Problem: which of 14 crystals that contain sulfur has a Debye temperature of 243.3 K within 7.0 K? The Debye temperature is calculated one candidate at a time with PET-MAD-S 1.6 in UPET.

For every candidate the mean atomic mass is available in advance:

```
candidate   structure  mean atomic mass (u)
Ge4Te3SeS4        R3m                  73.4
In2Ag2TeS3         C2                  83.6
CuAg5As2S8         C2                  63.1
Pt4Te3SeS4        R3m                 114.2
NbS         NiAs type                  62.5
Cs2Pd3S4         Fmmm                  79.3
Pb3Se2S         P-3m1                 135.3
Zn3Cd5SeS7        R3m                  66.3
Hg4Se3S          P3m1                 133.9
CaAl4PbS8        P422                  43.7
Hg6TeSe3S2         Pm                 136.0
CdSn3S4          R-3m                  74.6
CsRbSCl6     P4_2/mmc                  51.5
Hg5Se2S3          R3m                 125.7
```

The choice is guided by earlier results for crystals that contain sulfur, in which a higher mean atomic mass was mostly accompanied by a lower Debye temperature. Starting with Cs2Pd3S4, the calculated Debye temperature is 168.3 K. The result falls short of the target. The next candidate has a lower mean atomic mass: CaAl4PbS8 (43.7 u), giving 326.1 K. A linear estimate gives about 62.4 u for the mean atomic mass required. Among the candidates not yet calculated, NbS is closest at 62.5 u. Its result is 488.0 K. Deviation: the result for NbS lies further from the target, although its mean atomic mass suggested otherwise. The mean atomic mass is not decisive by itself. The search is continued. Since the value lies above the target, CdSn3S4 is chosen for its higher mean atomic mass of 74.6 u. It yields 244.0 K. This is the crystal sought. The search is complete after four runs.